At which strain along [1-100] under uniaxial stress does the density of MoN (P6_3/mmc) reach 9.225 g/cm³, within 0.006 g/cm³? Answered by HSE06 calculations in the unnamed code. Runs are possible only at 0, +0.8, +1.6 and +2.4 %.

The first setting, 0 %, gives 9.346 g/cm³. The value is too high. Since stretching a crystal usually lowers its density, the next setting is +1.6 %, which gives 9.264 g/cm³.

By a linear estimate the target lies at about +2.36 %. Next run at +2.4 %, the nearest setting: 9.224 g/cm³. The target of 9.225 g/cm³ is met within tolerance, so the search stops here.